Calculations with PET-OMat-S in UPET 0.3.1 were used to establish at which strain along [110] under uniaxial stress the volume per atom of ZnFe5O8 (F-43m) comes to 11.354 Å³, with a tolerance of 0.009 Å³. Of all conceivable settings, runs are possible only at -2.4, -1.2, 0, +1.2 and +2.4 %.

The search was started at 0 %, where a value of 11.289 Å³ was obtained. It is known that stretching a crystal usually gives it more volume. Because the current value is too low, +2.4 % was chosen next, and it yielded 11.381 Å³. Joining the last two results by a straight line puts the target at roughly +1.7 %. At +1.2 %, the nearest available setting, the result was 11.338 Å³. No setting meets the target. The target of 11.354 Å³ lies between the results for the neighbouring settings +1.2 % and +2.4 %, but neither is within the tolerance. The closest result, 11.338 Å³, was obtained with +1.2 %. Linear interpolation between the two results reaches the target at about +1.6 %.